The question was what strain along [0001] under uniaxial stress brings the minimum direct gap of GaInN2 (R-3m) to 0.50 eV, give or take 0.01 eV. I searched for the answer with optB88-vdW in SIESTA. Before these calculations I had relaxed the crystal structures with PBEsol. The settings available to me are 0, +1, +2 and +3 %, and nothing in between.

At 0 %, the first result was 0.55 eV. The value from my first run was too high, and that run had used the last setting available in that direction. That left one side only, so I tried +2 % and got 0.44 eV. The last two runs, joined by a straight line, point to about +0.9 %. I went with +1 %, the closest I could do, which gave 0.50 eV. Close enough to the target, so I stopped here.